Calculations with PBE+SOC, performed in GPAW 26.7.0, are used to determine the number of layers at which WS2 (P6_3/mmc) attains an electron affinity of 4.06 eV, within 0.01 eV. Structural relaxation preceded these calculations and was performed with PBE+D3(BJ). Results may be obtained at 1, 2, 3 and 4 layers, but not at intermediate or other settings.

The initial run is made at 2 layers and gives 3.98 eV. Since the value is too low and its dependence on the setting is not yet known, a further run is made at 4 layers. It gives 4.10 eV. With the target bracketed by the runs at 2 layers and 4 layers, the next run is placed at 3 layers, giving 4.06 eV. This result lies within the tolerance, and the search ended.